# Selecting from films with (11-20) faces by surface energy

Using PBEsol in VASP 6.6.1, we calculate the surface energy of 11 films with (11-20) faces one at a time until we find one that reaches 3.035 J/m² within 0.100 J/m². The table below gives the mean nearest-neighbour distance of every candidate, taken from earlier calculations.

| candidate | crystal structure | film | mean nearest-neighbour distance (Å) |
|---|---|---|---|
| SnPbTeS(11-20) | R3m | 4.3 Å | 2.72 |
| MgZnNF(11-20) | P-6m2 | 3.5 Å | 1.91 |
| TaNbCN(11-20) | R3m | 7.8 Å | 2.09 |
| CdGeAsP(11-20) | R3m | 6.2 Å | 2.36 |
| Zr2HfS6(11-20) | P-3m1 | 9.4 Å | 2.48 |
| Ni2SeS(11-20) | P-6m2 | 3.5 Å | 2.22 |
| BaSrO2(11-20) | P-6m2 | 7.3 Å | 2.42 |
| NiP2O6(11-20) | P-31m | 6.7 Å | 1.66 |
| Ag2BrCl(11-20) | R-3m | 5.9 Å | 2.70 |
| TaN(11-20) | WC type | 8.8 Å | 2.14 |
| TaVC(11-20) | P3m1 | 6.0 Å | 2.01 |

Our choice is guided by earlier results for films with (11-20) faces, in which a larger mean nearest-neighbour distance mostly went along with a lower surface energy.

Our first choice is SnPbTeS(11-20), for which we obtain 0.233 J/m².

To raise the result, a candidate with a smaller mean nearest-neighbour distance is selected: TaNbCN(11-20) (2.09 Å), giving 3.034 J/m².

That falls within the tolerance, so the search ends here with this crystal after two runs.